We have 11 films that contain silicon and want one with an ionisation energy of 6.51 eV, within 0.04 eV. The ionisation energy is calculated for one candidate at a time, with AM05 using SIESTA. The crystal structures were relaxed beforehand with PBEsol, a different method from the one used for these values. The table below lists the band gap of each candidate, taken from earlier calculations.

```
candidate       crystal structure             film  band gap (eV)
ZnSiN2(100)                Pna2_1           13.1 Å           2.21
Lu2Si2O7(110)                C2/m           10.6 Å           4.27
SiGeAs2O(010)                  Cc           12.7 Å           0.89
SnGeSiC(11-20)               P3m1            3.7 Å           0.75
SiGeSn2(11-20)                R3m  8.5 Å, H-capped           0.82
MgSiN2(010)                Pna2_1           12.9 Å           3.15
TiPdSi2(010)               Pmc2_1            4.8 Å           0.19
SiGe(110)                    C2/c  9.9 Å, H-capped           1.39
Si3Ge2C(11-20)               P3m1            3.6 Å           0.53
SiSn(010)                      Cm  6.3 Å, H-capped           1.31
CdSiCS(11-20)                P3m1            8.3 Å           0.60
```

Earlier results for films that contain silicon show that those with a larger band gap mostly have a higher ionisation energy, and this guides the choice of candidates.

Our first choice is SiGeAs2O(010), and its ionisation energy turns out to be 5.09 eV.

Below the target: a larger band gap is needed, and MgSiN2(010), at 3.15 eV, gives 5.31 eV.

That is too low, so the next candidate should have a larger band gap: Lu2Si2O7(110), at 4.27 eV. It gives 6.48 eV.

That is close enough to 6.51 eV, and the search ends with this crystal.